The aim is to find the strain along [001] under uniaxial stress at which the volume per atom of Na2CaOF2 (P4/mmm) reaches 17.133 Å³, within 0.006 Å³. Calculations with PBE in VASP are used to answer this. Runs can be performed at -0.5, 0, +0.5 and +1 %, and at no settings in between.

At 0 %, the first calculation gives a value of 17.053 Å³. At this point the result is too low. It is known that stretching a crystal usually gives it more volume. This points the search toward +0.5 %, where the value is 17.094 Å³. A straight line through the last two runs reaches the target at about +0.98 %. The nearest available setting is +1 %, which gives 17.136 Å³. That value is close enough to the target of 17.133 Å³, and no further runs are needed.